Finding the biaxial strain in the (010) plane that gives Mg3Al2N4 (C2/c) a set minimum direct gap

Question: at which biaxial strain in the (010) plane does the minimum direct gap of Mg3Al2N4 (C2/c) reach 4.154 eV, within 0.008 eV? Answered with HSE06@PBE calculations in GPAW. Before the calculations, each structure was relaxed using PBEsol. Calculations can be done at -2.25, -1.5, -0.75 and 0 % only.

At 0 % the calculation gives 4.048 eV. With the first run at one end of the range and its value too low, there is only one direction left to search. -0.75 % comes next and yields 4.101 eV.

The last two points put the target near -1.50 % on a straight line. Run at -1.5 %, the nearest available, gives 4.151 eV. That is near enough to 4.154 eV, so the search ends after three runs.

Each run from the text above is listed below in the sequence in which it was done.

| strain (%) | minimum direct gap (eV) |
|---|---|
| 0 | 4.048 |
| -0.75 | 4.101 |
| -1.5 | 4.151 |